# Looking among crystals of space group I-4m2 that contain arsenic for a given elastic constant C33

Aim: find which of 10 crystals of space group I-4m2 that contain arsenic reaches an elastic constant C33 of 90 GPa, give or take 3 GPa. Method PET-OMAD-S, program UPET, one crystal at a time. From earlier calculations I already have the mean nearest-neighbour distance of each candidate:

| candidate | mean nearest-neighbour distance (Å) |
|---|---|
| Al5SbAs2P2 | 2.44 |
| Ga5AsP4 | 2.37 |
| Al3AsN2 | 2.02 |
| AlGa2SbAs2 | 2.50 |
| Ga2InAsP2 | 2.42 |
| AlIn6As7 | 2.60 |
| Al3SbAs2 | 2.51 |
| GaIn2SbAs2 | 2.60 |
| Al2InAsN2 | 2.07 |
| Ga3AsP2 | 2.38 |

My choice follows earlier results for crystals of space group I-4m2 that contain arsenic, in which a larger mean nearest-neighbour distance mostly came with a lower elastic constant C33. For Ga2InAsP2, the first candidate, the elastic constant C33 is 100 GPa. That is above the target. I move to a larger mean nearest-neighbour distance and take Al3SbAs2 (2.51 Å), which gives 88 GPa. That is the one. I stop here.